# The pressure at which AlAgSe2 (I-42d) reaches a given minimum optical phonon frequency

At what pressure does the minimum optical phonon frequency of AlAgSe2 (I-42d) come to 14.60 cm⁻¹, within 0.80 cm⁻¹? This is answered by calculations with PBEsol, carried out in the unnamed plane-wave code. Within this data set, results can only be looked up at 0, 0.5, 1, 1.5 and 2 GPa.

The first run, at 0.5 GPa, gives 22.73 cm⁻¹. The result lies above the target. To learn which way to go, a second run is made at 0 GPa, giving 24.99 cm⁻¹. From a straight line through the last two points, the target lies at about 2.30 GPa. The run at 2 GPa, which is closest to that, gives 13.22 cm⁻¹. The results at 0.5 GPa and 2 GPa enclose the target. The run at 1.5 GPa, between them, gives 17.04 cm⁻¹. The search ends without a match. Of the available settings, 1.5 GPa and 2 GPa are neighbours, and their results fall on either side of 14.60 cm⁻¹. Neither lies within the tolerance. The nearer one is 2 GPa, at 13.22 cm⁻¹. Interpolating linearly between them gives about 1.82 GPa for the target.

The runs described above are summarised in the table below, in the order in which they were performed.

| pressure (GPa) | min. optical phonon at Γ (cm⁻¹) |
|---|---|
| 0.5 | 22.73 |
| 0 | 24.99 |
| 2 | 13.22 |
| 1.5 | 17.04 |